Goal: find the thickness of a film with (110) faces at which the minimum direct gap of ZnS (zinc blende) reaches 2.22 eV, within 0.03 eV. Calculations with PBE in GPAW 26.7.0. The available settings are 3.9, 7.7, 11.6 and 15.4 Å, and no others can be run.

The first calculation, at 3.9 Å, returns 2.80 eV. Run one sat at the edge of the available settings and came out too high. With one side left to search, 11.6 Å is next. Result: 2.29 eV. Moving further in the same direction, to 15.4 Å: 2.22 eV. That meets the target of 2.22 eV within tolerance. Search closed after three runs.

The table below lists every run from this entry in order of execution.

| thickness (Å) | minimum direct gap (eV) |
|---|---|
| 3.9 | 2.80 |
| 11.6 | 2.29 |
| 15.4 | 2.22 |